**Target density for GaAs (zinc blende): a search over pressure**

At which pressure does the density of GaAs (zinc blende) come to 5.35 g/cm³, within 0.02 g/cm³? Calculations with r2SCAN, run in the unnamed code, are used to settle this. Calculations are limited to a fixed set of settings, namely -2, -1, 0, 0.9, 1.8, 2.1, 4.2, 9, 18, 30, 45 and 60 GPa.

The search begins at 0 GPa, where the calculation gives 5.28 g/cm³. It is known that pressure raises the density. With the value so far too low, the workflow continues on the side this indicates and calculates 18 GPa, which yields 6.25 g/cm³. A linear estimate based on the last two runs gives about 1.30 GPa, and the run at the nearest available setting, 0.9 GPa, results in 5.34 g/cm³. With this, the target of 5.35 g/cm³ is met within the tolerance, and no further runs are needed.

The following table gathers the runs from the preceding steps, kept in the order in which they were made.

```
pressure (GPa)  density (g/cm³)
0                          5.28
18                         6.25
0.9                        5.34
```